### Adjusting strain along [100] under uniaxial stress to reach a target volume per atom in LaTaO4 (Cmc2_1)

Target for this search: a volume per atom of 13.78 Å³ for LaTaO4 (Cmc2_1), within 0.01 Å³, set by choosing the strain along [100] under uniaxial stress. The runs are done with r2SCAN in VASP. The available settings are -3, -1.5, 0, +1.5 and +3 %, and runs at settings in between are not possible.

A first run at 0 % comes out at 13.71 Å³. So far the result is too low. It is known that stretching a crystal usually gives it more volume. Following this, the search moves to +3 % and obtains 13.85 Å³. From the last two runs, a straight line puts the target at about +1.5 %. Closest to that is +1.5 %, with a result of 13.78 Å³. Here the result falls within the tolerance around the target 13.78 Å³, and the search ends.